For AgO (I4_1/a), the question is which biaxial strain in the (100) plane gives a density of 7.888 g/cm³ within 0.010 g/cm³. Each run is a PBEsol calculation in VASP. The answer is limited to the computed settings, which are -1.5, 0, +1.5 and +3 %.

The search begins at 0 % with a result of 7.814 g/cm³.

The last result is too low. As stretching a crystal usually lowers its density, the next candidate is −1.5 %, whose run gives 7.888 g/cm³. This value is close enough to 7.888 g/cm³, so no further runs are needed. Total: two runs.